**Screening of crystals that contain selenium for a target band gap**

The search covers 11 crystals that contain selenium, with the aim of finding a band gap of 0.68 eV (tolerance 0.08 eV). Candidates were calculated one after another with PBE in FLEUR MaX-R8.1. The calculations used crystal structures that had been relaxed with PBEsol.

Each candidate is listed below with its mean atomic mass, which was available before the search.

```
candidate     structure  mean atomic mass (u)
YAlSe3             Imma                  70.6
MnPtTeSe           Pmma                 114.1
MgZnSeS      I2_12_12_1                  50.2
ZnSn4Se5         I4/mmm                  93.5
Mg2Zn3Se2S3         R3m                  49.9
NaPTeSe             R3m                  65.1
LuSeF              R-3m                  91.0
AuBiSeS             R3m                 129.2
Mg2ZnCdSe4         C2/m                  67.8
Fe2TeSe           P-6m2                  79.6
Mg2ZnCdSe4         R-3m                  67.8
```

For crystals that contain selenium, earlier results indicate that the band gap tends to be smaller when the mean atomic mass is higher. This was used to select the next candidate.

The first candidate is MnPtTeSe, with a band gap of 0.00 eV. Since the value falls short of the target, ZnSn4Se5 was taken next because of its lower mean atomic mass of 93.5 u. The result is 0.00 eV. The result is too low. The next candidate, YAlSe3, has a lower mean atomic mass (70.6 u) and gives 0.63 eV. This crystal meets the criterion, and the search stops here.